### The biaxial strain in the (0001) plane at which SiSn3 (P3m1) attains a prescribed density

Calculations with PBE, carried out in Quantum ESPRESSO, are used to find the biaxial strain in the (0001) plane at which SiSn3 (P3m1) has a density of 5.13 g/cm³, to within 0.01 g/cm³. At settings other than -3, -2, -1 and 0 %, no runs could be done.

A first run is made at 0 %. It gives 4.97 g/cm³. The current result is too low, and stretching a crystal usually lowers its density. This fixes the side on which the next setting is chosen. At -1 % the calculation gives 5.05 g/cm³. A straight line fitted through the two latest points meets the target near -2.0 %. The closest setting available, -2 %, yields 5.13 g/cm³. This result is close enough to the target of 5.13 g/cm³, so the search stops here, after three runs in total.